Our aim was to find a candidate among 11 crystals with the bcc structure with a bulk modulus within 10 GPa of 97 GPa. The calculations were done one crystal at a time in GPAW with r2SCAN.

From earlier calculations we already know the mean nearest-neighbour distance for every candidate. These values are shown here:

| candidate | mean nearest-neighbour distance (Å) |
|---|---|
| Li | 3.02 |
| Ta | 2.87 |
| W | 2.75 |
| K | 4.58 |
| Sb | 3.26 |
| Tl | 3.38 |
| Ba | 4.40 |
| Mo | 2.73 |
| Bi | 3.44 |
| Na | 3.66 |
| Nb | 2.86 |

For crystals with the bcc structure, a larger mean nearest-neighbour distance usually goes along with a lower bulk modulus, based on earlier results. This helped us choose the next candidate. We started with Li, which gives 13 GPa. The value is below the target, so we picked W, which has a smaller mean nearest-neighbour distance (2.75 Å). Its result is 312 GPa. A linear estimate based on the last two results gives a mean nearest-neighbour distance of about 2.94 Å. Of the remaining crystals, Ta is closest at 2.87 Å, and its result is 200 GPa. We made three runs in total and did not find the crystal we were after. From what we have seen so far, and following the rule that guided the search, its mean nearest-neighbour distance should be somewhere between 2.87 Å and 3.02 Å. Unfortunately, no candidate we have not tried yet lies between those two values. The best we managed was 13 GPa, for Li.